There are 10 crystals that contain chlorine to choose from. The aim is a maximum zone-centre phonon frequency without LO shift of 292.09 cm⁻¹, within 10.00 cm⁻¹. Candidates are calculated one after the other with PBE in Quantum ESPRESSO. The mean nearest-neighbour distance of every candidate is known from earlier calculations. It is shown below.

```json
[
  {"candidate": "CuAgCl2 (R3m)", "mean nearest-neighbour distance (Å)": 2.3899},
  {"candidate": "LiCl (NiAs type)", "mean nearest-neighbour distance (Å)": 2.5731},
  {"candidate": "CsMgCl3 (P6_3/mmc)", "mean nearest-neighbour distance (Å)": 2.7636},
  {"candidate": "NaCl (rock salt)", "mean nearest-neighbour distance (Å)": 2.8508},
  {"candidate": "Cs2AgSbCl6 (Fm-3m)", "mean nearest-neighbour distance (Å)": 2.9160},
  {"candidate": "Cs2AgBiCl6 (Fm-3m)", "mean nearest-neighbour distance (Å)": 2.9607},
  {"candidate": "Cs2AgAsCl6 (Fm-3m)", "mean nearest-neighbour distance (Å)": 2.7982},
  {"candidate": "Rb2SnCl6 (Fm-3m)", "mean nearest-neighbour distance (Å)": 2.7473},
  {"candidate": "Bi4PClO4 (C2/m)", "mean nearest-neighbour distance (Å)": 2.4034},
  {"candidate": "Be2AlN2Cl (P-6m2)", "mean nearest-neighbour distance (Å)": 1.8900}
]
```

For crystals that contain chlorine, earlier results link mean nearest-neighbour distance and maximum zone-centre phonon frequency without LO shift. When the mean nearest-neighbour distance is larger, the maximum zone-centre phonon frequency without LO shift is mostly lower. This guides the search.

The first crystal tried is LiCl. The result is 435.14 cm⁻¹.

Since the result is too high, the next candidate has a larger mean nearest-neighbour distance. It is NaCl, whose mean nearest-neighbour distance is 2.8508 Å. The calculation gives 152.05 cm⁻¹.

By a straight line through the last two results, the target lies near a mean nearest-neighbour distance of 2.7134 Å. We take Rb2SnCl6, whose mean nearest-neighbour distance of 2.7473 Å is closest among those left. It gives 285.66 cm⁻¹.

This crystal meets the target within the tolerance. No further candidates are needed.